Finding the biaxial strain in the (001) plane that gives ReWSnSe6 (Cm) the strain normal to the plane we want

To find the biaxial strain in the (001) plane at which the strain normal to the plane of ReWSnSe6 (Cm) comes to 0.682 % (within 0.090 %), I did a series of PBE+D3(BJ) calculations with VASP. For the setting itself, the options are limited to -2, -1, +1 and +2 %.

First I tried -1 % and got 0.486 %. With the current value too low, and given that a crystal that is stretched in a plane usually gets thinner across it, the sensible next step was -2 %. It produced 0.960 %. Neither of the adjacent settings -2 % and -1 % gets within the tolerance, although 0.682 % lies between what they give. The best of them is -1 %, with 0.486 %. By linear interpolation the target would be reached at about -1.4 %, which is not one of the available settings.